For SnS2 (CdI2 type), the task is to find the biaxial strain in the (0001) plane at which the phonon-limited hole mobility at 300 K equals 19.51 cm²/(V s) to within 0.50 cm²/(V s). The runs below are PBE+D3(BJ) calculations done in Quantum ESPRESSO. Mobilities combine HSE06 bands (VASP) with GGA electron–phonon couplings (Quantum ESPRESSO). You may choose only among -1, -0.5, 0, +0.5 and +1 %, since no other settings can be run.

At 0 %, the first run gives a value of 17.26 cm²/(V s). The value is below the target. With only one run, the direction is not yet known, so we try -0.5 % next, which gives 14.42 cm²/(V s). A linear estimate from the last two runs puts the target near +0.40 %. The nearest setting we can use is +0.5 %. It gives 19.64 cm²/(V s). This is within the tolerance, so the search ends after three runs.